## A wanted minimum direct gap within a set of crystals that contain barium

We have 8 crystals that contain barium and want one with a minimum direct gap of 3.32 eV, give or take 0.10 eV. The minimum direct gap is calculated with TPSS, using VASP, for one crystal at a time. Keep in mind that the structures were not relaxed with the same method: the relaxation was done with LDA. We do know one thing in advance: the mean atomic mass of each candidate, listed below.

| candidate | structure | mean atomic mass (u) |
|---|---|---|
| Ba2ScTaO6 | Fm-3m | 59.7 |
| BaCdAsF | P4/nmm | 85.9 |
| Ba2TaSbO6 | Fm-3m | 67.3 |
| BaCdPF | P4/nmm | 74.9 |
| BaSrTi2O6 | Fm-3m | 41.7 |
| BaSrHf2O6 | Fm-3m | 67.8 |
| BaSrZr2O6 | Fm-3m | 50.3 |
| BaCdSbF | P4/nmm | 97.6 |

For crystals that contain barium, earlier results give a useful rule: the mean atomic mass and the minimum direct gap mostly move in opposite directions, so a higher mean atomic mass points to a smaller minimum direct gap. We let this guide the search.

The search starts at BaCdSbF, and the minimum direct gap we obtain is 0.34 eV.

That is too low, so we turn to a crystal with a lower mean atomic mass: Ba2ScTaO6, with 59.7 u. It gives 3.29 eV.

This result agrees with 3.32 eV within the tolerance, and the search ends with this crystal after two runs.